The biaxial strain in the (001) plane required for a target volume per atom of CoPtW2P2 (Pmn2_1)

Which biaxial strain in the (001) plane gives CoPtW2P2 (Pmn2_1) a volume per atom of 13.38 Å³, within 0.01 Å³? Runs with PBE in VASP settle the question. Calculations are available only at the following settings: -1.5, -1, -0.5 and 0 %.

The run at −0.5 % comes first and gives 13.46 Å³. Because stretching a crystal usually gives it more volume and the value so far is too high, −1 % is the setting to try next. It gives 13.38 Å³. The result meets the target of 13.38 Å³ within the tolerance, so no further run is needed. The search took two runs.